## Finding a crystal with a target density among crystals of space group Pnma

I looked for a crystal among 9 crystals of space group Pnma whose density is 15.881 g/cm³ to within 0.100 g/cm³, computing one at a time with PBE in VASP.

The mean atomic mass is already known for each candidate:

| candidate | mean atomic mass (u) |
|---|---|
| Zn2BrN | 56.17 |
| AlNi | 42.84 |
| ZnSeO4 | 34.72 |
| ZnTeO4 | 42.83 |
| ZrAs2 | 80.36 |
| ZnSO4 | 26.91 |
| Mg3PN | 23.58 |
| ScCoSi | 43.99 |
| ZrAu4 | 175.82 |

Among crystals of space group Pnma, those with a higher mean atomic mass have mostly had a higher density in earlier results. That guides which candidate to try.

The first candidate is ZnSO4, with a density of 3.721 g/cm³. Too low. A higher mean atomic mass should help, so the next candidate is ZrAs2, with a mean atomic mass of 80.36 u. It gives 6.884 g/cm³. Fell short. Next, ZrAu4, whose mean atomic mass is higher at 175.82 u, gives 15.847 g/cm³. That is the one, so no further candidates need to be checked.